# Searching among crystals of space group P-4m2 that contain sulfur for a given volume per atom

The task was to find which of 10 crystals of space group P-4m2 that contain sulfur had a volume per atom of 22.73 Å³, within 0.40 Å³. The volume per atom was calculated with rev-vdW-DF2 in CP2K for one candidate at a time. The table below gives the mean atomic mass of every candidate, which was known before the search.

\begin{tabular}{lr}
\hline
candidate & mean atomic mass (u) \\
\hline
Zn2SeS & 60 \\
Cd2SeS & 84 \\
Hf3SnS8 & 76 \\
Zn2TeS & 73 \\
Ti3SnS8 & 43 \\
Nb3SnS8 & 54 \\
Hg2SeS & 128 \\
CdZnS2 & 60 \\
CdPbS2 & 96 \\
CdSnS2 & 74 \\
\hline
\end{tabular}

Among crystals of space group P-4m2 that contain sulfur, a higher mean atomic mass had mostly come with a larger volume per atom in earlier results, so this trend was followed when picking candidates.

I started with Ti3SnS8, which gave 19.49 Å³. Because the result was too low, the search turned to a higher mean atomic mass. CdZnS2, with a mean atomic mass of 60 u, gave 22.84 Å³. This was the crystal that was being looked for, so the search ended.